We search 13 crystals of space group I-4 for one with a band gap of 3.1 eV, within 0.2 eV. Each candidate is calculated separately with r2SCAN in the unnamed code.

The table lists the formation energy of each candidate from earlier calculations.

| candidate | formation energy (eV/atom) |
|---|---|
| Zr2NbVO8 | -3.24 |
| LiIn2AgS4 | -0.87 |
| LiAl2AgSe4 | -1.01 |
| CuAgHgSiTe4 | -0.14 |
| LiGeBO4 | -2.26 |
| HfGe2SnO8 | -2.28 |
| BaSrTiSnO6 | -2.94 |
| GaInAg2S4 | -0.62 |
| CdGe2SnP4 | 0.05 |
| Al4GaN5 | -1.42 |
| MgCdSi2P4 | -0.41 |
| LaYV2O8 | -3.26 |
| Cd2SiSnP4 | -0.23 |

For crystals of space group I-4, those with a higher formation energy mostly have a smaller band gap. We use this to choose the next candidate.

We calculate GaInAg2S4 first and get 1.2 eV. Too low. Next is HfGe2SnO8, whose formation energy is lower, at -2.28 eV/atom. The result is 3.2 eV. That matches 3.1 eV. The search ends after two runs.